At what biaxial strain in the (100) plane does the band gap of WMoSe4 (Pmma) come to 1.211 eV, within 0.007 eV? Calculations with GLLB-SC in GPAW 26.7.0 answer this. The structures used here come from an earlier relaxation with PBE+D3(BJ). The available settings are limited to 0, +1, +2 and +3 %.

The first calculation is done at +1 %. It comes out at 1.187 eV. The result falls short of the target, but one point alone gives no direction. A second run at 0 % yields 1.214 eV. The result falls within the tolerance, so the search is finished after two runs. Between the runs, the value would pass exactly 1.211 eV at about +0.11 %, judging by interpolation.